The aim is to find, among 14 crystals of space group I-4m2, a crystal whose elastic constant C11 is within 5 GPa of 71 GPa. Each candidate is calculated in turn with PET-OMAD-S in UPET 0.3.1. The volume per atom of each candidate, known from earlier calculations, is listed below.

```
candidate  volume per atom (Å³)
Cd7Se2S5                   25.7
In5BiSb4                   35.2
Al2GaP2N                   16.3
MgZn2Se3                   23.6
AlIn2As2P                  25.4
SiGe9                      22.5
Ga2InSb3                   30.5
AlIn2Sb2P                  29.5
AlB2As3                    16.4
MgHg2Te3                   34.2
TiWMo2Si8                  13.4
In2BP3                     20.0
SrCuPdGe2                  18.7
In2BBi2P                   27.4
```

The choice uses the trend found earlier for crystals of space group I-4m2: a larger volume per atom mostly comes with a lower elastic constant C11. The first candidate, TiWMo2Si8, gives 383 GPa. Since the result is too high, we turn to a larger volume per atom and take In5BiSb4 (35.2 Å³). It gives 75 GPa. This is the crystal sought, and the search ends.